One candidate at a time, PBE+D3 calculations in GPAW give the minimum direct gap of 13 crystals that contain phosphorus, with the aim of reaching 2.440 eV within 0.070 eV. The calculations start from structures that had been relaxed beforehand with PBEsol. For every candidate, the mean atomic mass is known in advance. The values are as follows.

\begin{tabular}{lr}
\hline
candidate & mean atomic mass (u) \\
\hline
AlGa2As2P (I-4m2) & 57.9 \\
AlP (wurtzite) & 29.0 \\
Ca3PCl3 (Pm-3m) & 36.8 \\
Al2GaIn3As3P3 (Cm) & 65.5 \\
AlGaInP3 (P3m1) & 50.7 \\
Ga4SbAsP2 (I-4) & 67.2 \\
Al5GaP6 (P31m) & 32.5 \\
GaInP2 (R3m) & 61.6 \\
Al3As2P (Cmc2\_1) & 43.6 \\
Ga2In2AsP3 (Pm) & 67.1 \\
Al3AsP2 (P3m1) & 36.3 \\
Al4AsP3 (Cm) & 34.5 \\
Al2Ga2As3P (Cm) & 56.1 \\
\hline
\end{tabular}

Since earlier results for crystals that contain phosphorus show that those with a higher mean atomic mass mostly have a smaller minimum direct gap, the mean atomic mass of each candidate offered a guide to where its minimum direct gap would lie.

Starting with Al5GaP6, the calculation gives 2.208 eV.

The result lies below the target. The next candidate therefore has a lower mean atomic mass: AlP, at 29.0 u, which gives 2.449 eV.

The crystal therefore meets the condition, and no further candidates need to be checked.